We search 12 point defects in crystals that contain mercury for a change in volume per atom of -1.897 % within 0.200 %, running PBE in the unnamed plane-wave code for one candidate after another. Earlier calculations give the following values of distance to the site's neighbours for the candidates.

```
candidate      crystal structure                      defect  mean distance to neighbours (Å)
Cd3Hg3Te2SeS3               P31m  Al-doped, cell of 36 atoms                             2.51
CaHgGeSe3                    P-6  Al-doped, cell of 36 atoms                             2.31
CdHg4TeSe4                  Imm2  Sb-doped, cell of 30 atoms                             2.81
Cu2HgSnS4                  I-42m  Sb-doped, cell of 32 atoms                             2.57
HgS                       P3_221  Bi-doped, cell of 24 atoms                             2.77
MgHgS2                     P-4m2  Zn-doped, cell of 32 atoms                             2.38
MnHgSe2                       Cm  Cu-doped, cell of 32 atoms                             2.46
CdHgTeS                    P-4m2  As-doped, cell of 32 atoms                             2.62
CdHgTeSe                     R3m  Bi-doped, cell of 28 atoms                             2.86
GaInHgTe4                    I-4  Ge-doped, cell of 35 atoms                             2.75
Cd2Hg2Te3Se                  R3m  Al-doped, cell of 32 atoms                             2.70
Cd5Hg2Te6Se                 Imm2  Bi-doped, cell of 28 atoms                             2.89
```

Among point defects in crystals that contain mercury, a larger distance to the site's neighbours has mostly gone with a larger change in volume per atom in earlier results. The search uses this to pick candidates. For As-doped CdHgTeS, the first candidate, the calculated change in volume per atom is 0.313 %. Above the target, so the search turns to a smaller distance to the site's neighbours. Zn-doped MgHgS2, at 2.38 Å, yields -1.795 %. The search ends with Zn-doped MgHgS2, at -1.795 % against a target of -1.897 %, after two runs.